Which of 8 crystals that contain iron has a degree of spin polarisation near the Fermi level of 59 %, within 2 %? We calculate the degree of spin polarisation near the Fermi level for one candidate at a time, with PBEsol in the unnamed code. Known mean atomic masses of the candidates:

| candidate | structure | mean atomic mass (u) |
|---|---|---|
| FeCo3B4 | Pm | 34 |
| FeMo | P4/nmm | 76 |
| MnFe3 | P4/mmm | 56 |
| ZrFe2PbO6 | R32 | 51 |
| HfFe2 | cubic Laves | 97 |
| FeMo | CsCl type | 76 |
| FeNi3 | Cu3Au type | 58 |
| Fe3Co2 | I4/mmm | 57 |

Earlier results for crystals that contain iron show that those with a higher mean atomic mass mostly have a lower degree of spin polarisation near the Fermi level. This guides the choice.

Starting with ZrFe2PbO6, we obtain a degree of spin polarisation near the Fermi level of 75 %.

The result is above the target, so the next candidate has a higher mean atomic mass. FeNi3, at 58 u, gives 59 %.

That matches the target of 59 %, so this crystal is the one sought. The search ends after two runs.